Target: a formation energy of −0.627 eV/atom, within 0.030 eV/atom, among 12 crystals that contain aluminium. Each candidate is calculated separately with PET-OMat-S in UPET 0.3.1. For each candidate, the mean nearest-neighbour distance from earlier calculations is as follows.

| candidate | structure | mean nearest-neighbour distance (Å) |
|---|---|---|
| Y3ScAl2N6 | C2 | 2.17 |
| Al2B2AsP3 | Amm2 | 2.14 |
| Zn5AlAgSn | R3m | 2.66 |
| Gd3AlB | Pm-3m | 2.73 |
| Al2Ru | Pnma | 2.58 |
| AlCoCu2 | R-3m | 2.55 |
| AlGaInSbAs2 | Pmm2 | 2.58 |
| MnAlPtSn | F-43m | 2.83 |
| Al4Ga4SbN7 | Cm | 1.96 |
| Al6SbAs5 | P3m1 | 2.50 |
| Al6Sb2As3P | Pm | 2.49 |
| Al3In2As5 | R3m | 2.51 |

Past results on crystals that contain aluminium point one way. A larger mean nearest-neighbour distance usually comes with a higher formation energy, and that helps decide what to try.

1. Starting with Al2B2AsP3, the calculated formation energy is −0.201 eV/atom.
2. Too high. Going to a smaller mean nearest-neighbour distance, I picked Al4Ga4SbN7 (1.96 Å), which gives −0.609 eV/atom.

This crystal fits the target of −0.627 eV/atom. The search ends here.